Tuning the band gap of Ge2TeSe (single layer) by biaxial strain in its plane

Runs with HSE06@PBE in GPAW 26.7.0 search for the biaxial strain in its plane that brings the band gap of Ge2TeSe (single layer) to 1.08 eV, within 0.02 eV. All crystals were relaxed with r2SCAN+rVV10 first. At 0, +1.5, +3 and +6 % a run is possible, and at no other setting.

The first run, at 0 %, gives 0.97 eV.

Run one took an extreme setting and fell short. Settings on one side are all that is left. Trying +1.5 % gives 1.08 eV. This lies within the tolerance. Done in two runs.